At what biaxial strain in the (110) plane does WSnO4 (P4/mmm) reach an in-plane stress of 5.9 GPa, within 1.0 GPa? I worked it out with PBE calculations in CP2K 2026.2. Runs are only possible at -2.4, -1.2, +1.2 and +2.4 %, so I'll stick to those.

My first run was at -2.4 %, which gives -13.3 GPa. So far the value is too low. We know that more stretching needs more tensile stress, so the next setting I tried was -1.2 %. It gave -6.3 GPa. A linear estimate from the last two runs gives roughly +0.9 %, so the next run was at +1.2 %, the closest I can do, with 5.6 GPa. That falls inside the tolerance, and the search took three runs in total.